The task was to identify which of 8 crystals that contain platinum has a Debye temperature of 337.4 K within 8.0 K. The Debye temperature was computed successively for individual candidates with PET-OMat-S in UPET.

The mean nearest-neighbour distance of each candidate, known from earlier calculations, is listed in the following table.

```
candidate          mean nearest-neighbour distance (Å)
NiPtRu2 (C2/m)                                    2.62
MgAlPt2 (P2_1)                                    2.60
MnFePd9Pt (P3m1)                                  2.73
Al3Ni3CuPt (P4mm)                                 2.50
LiPt7 (Fm-3m)                                     2.77
Fe2Co3Pt3 (P4mm)                                  2.54
MnCrCd2Pt2 (Cm)                                   2.72
Pt7Sb (Fm-3m)                                     2.84
```

Earlier results establish a tendency within crystals that contain platinum: those with a larger mean nearest-neighbour distance mostly have a lower Debye temperature. The candidates were chosen with this in mind. We began with Al3Ni3CuPt, for which the Debye temperature is 377.5 K. Since the result is too high, Fe2Co3Pt3, whose mean nearest-neighbour distance is larger at 2.54 Å, was calculated next, giving 352.3 K. Linear estimation from the two most recent results points to a mean nearest-neighbour distance of about 2.56 Å. Among the remaining crystals, MgAlPt2, with 2.60 Å, is closest and gave 268.4 K. With the target set at 337.4 K, the search did not yield a matching crystal. The rule applied throughout, together with the results obtained, constrains the mean nearest-neighbour distance of the wanted crystal to lie between 2.54 Å and 2.60 Å. None of the candidates not yet examined falls in this window, and the best approximation remains Fe2Co3Pt3, with 352.3 K.